**Finding the biaxial strain in the (001) plane that sets the volume per atom of BaLiB3S6 (Cc)**

This search looks for the biaxial strain in the (001) plane at which the volume per atom of BaLiB3S6 (Cc) comes to 23.4 Å³, within 0.1 Å³. Each run uses PET-OMat-S in UPET. Only the values 0, +1, +2 and +3 % can be sampled in the calculations.

A first run at +2 % yields 23.8 Å³. The value so far is too high. We know that stretching a crystal usually gives it more volume. The next run therefore used +1 %. It gave 23.6 Å³. A linear estimate from the last two runs puts the target near 0.0 %. The closest setting is 0 %. It gives 23.4 Å³. This result lies close enough to the target of 23.4 Å³. The search stops after three runs.